### Finding a crystal with the right minimum optical phonon frequency among crystals that contain gallium

Which of 13 crystals that contain gallium has a minimum optical phonon frequency of 56.6 cm⁻¹, within 5.0 cm⁻¹? We calculate the minimum optical phonon frequency with PBE in VASP, one candidate at a time.

The table below lists the bulk modulus of each candidate, taken from earlier calculations.

| candidate | bulk modulus (GPa) |
|---|---|
| Al2GaSb2As (Imm2) | 52 |
| GaIn2P3 (I-4m2) | 64 |
| Ga4SbAsP2 (Pm) | 61 |
| AlGa4P5 (I-4) | 78 |
| GaRu2P (P2_1) | 174 |
| GaB3P4 (P-43m) | 131 |
| MgGa2P2 (P6_3/mmc) | 68 |
| Al3GaSb2As2 (Fmm2) | 56 |
| GaNi3Hg2 (P4/mmm) | 126 |
| Ti2AlGa (Cmmm) | 116 |
| AlGaSbAs (Cm) | 54 |
| Al2Ga3InP6 (Pm) | 75 |
| Al5GaN6 (P31m) | 190 |

Earlier results for crystals that contain gallium show that those with a higher bulk modulus mostly have a higher minimum optical phonon frequency. We can use this to guide our choice. Starting with Al2Ga3InP6, we get a minimum optical phonon frequency of 63.3 cm⁻¹. To bring the value down toward the target, we try MgGa2P2, with a lower bulk modulus of 68 GPa. The result is 53.3 cm⁻¹. We are now close enough to the target of 56.6 cm⁻¹, and this crystal is the one we wanted.